## ZrNbN2 (P-6m2): mean nearest-neighbour distance against thickness of a film with (11-20) faces

At which thickness of a film with (11-20) faces does the mean nearest-neighbour distance of ZrNbN2 (P-6m2) reach 2.1487 Å, within 0.0050 Å? Calculations with PBE in the unnamed code answer this. Runs are possible only at 4.6, 6.1, 7.7 and 9.2 Å.

Start at 7.7 Å. The result is 2.1298 Å.

The result is too low. To find which way to go, the next run is at 9.2 Å. It gives 2.1489 Å.

That is close enough. The search took two runs.